Calculations with rVV10 in the unnamed plane-wave code were used to establish at which pressure the minimum direct gap of SiS2 (P2_1/c) comes to 2.8 eV, with a tolerance of 0.1 eV. Only the settings 0, 2, 4 and 8 GPa can be used for the runs.

The first run, at 0 GPa, gave 3.1 eV. A value that was too high was obtained with the first run, which used an extreme setting. Settings on one side only are left to be tried. 4 GPa was run next and yielded 2.5 eV. A straight line through the last two runs reaches the target at about 2.0 GPa. The nearest available setting, 2 GPa, gave 2.8 eV. With this result inside the tolerance, the search was concluded after three runs.